## The volume per atom of Al4Co2RhRu (I4/mmm) as a function of biaxial strain in the (001) plane

We searched for the biaxial strain in the (001) plane that brings the volume per atom of Al4Co2RhRu (I4/mmm) to 12.371 Å³ within 0.020 Å³, calculating each setting with PBEsol in the unnamed code. The available runs are restricted to -1.5, -0.75, 0, +0.75 and +1.5 %, and intermediate settings were not computed.

The first run, at 0 %, gives 12.237 Å³. It is known that stretching a crystal usually gives it more volume. As the value so far is too low, the search turned to +0.75 %, where the result was 12.359 Å³. With this the target of 12.371 Å³ is met within the tolerance, and the search is complete.